For HfO2 (Pca2_1), I determine with PBE calculations in SIESTA 5.4.2 the biaxial strain in the (001) plane at which the volume per atom comes to 11.175 Å³ within 0.040 Å³. For this question I was limited to -1.5, 0, +1.5 and +3 %.

I begin at 0 %, where I find 11.395 Å³.

At this point my result was too high. It is known that stretching a crystal usually gives it more volume, so the next setting I chose was -1.5 %, and it yielded 11.163 Å³. This is close enough to 11.175 Å³ to meet the tolerance, and I stopped there.